### Matching a target minimum direct gap within a set of films with (110) faces

8 films with (110) faces are candidates. Goal: minimum direct gap 0.513 eV within 0.070 eV. The minimum direct gap of each is computed in turn with PBE in Quantum ESPRESSO 7.5.

The mean nearest-neighbour distance of each candidate is known from earlier calculations:

```
candidate      crystal structure                    film  mean nearest-neighbour distance (Å)
Ba3ZnP2S(110)             P4/mmm                   9.9 Å                               2.7239
GaP(110)             zinc blende                   5.8 Å                               2.3615
HgSe(110)            zinc blende                   6.6 Å                               2.6532
Ca4ZnO5(110)                I4/m                  21.1 Å                               2.2545
CdS(110)             zinc blende                   8.3 Å                               2.5075
InSb(110)                      –  9 Å, Sb at the surface                               2.8572
Y2Si2O7(110)                C2/m                   5.4 Å                               1.7432
KAg3Se2(110)                C2/m                   4.2 Å                               2.6161
```

Among films with (110) faces, a larger mean nearest-neighbour distance mostly goes with a smaller minimum direct gap, according to earlier results. The search uses this.

Candidate 1, Ca4ZnO5(110): minimum direct gap 2.330 eV. Above target. Ba3ZnP2S(110), whose mean nearest-neighbour distance is larger at 2.7239 Å, gives 0.538 eV. This crystal is the one sought. Search complete.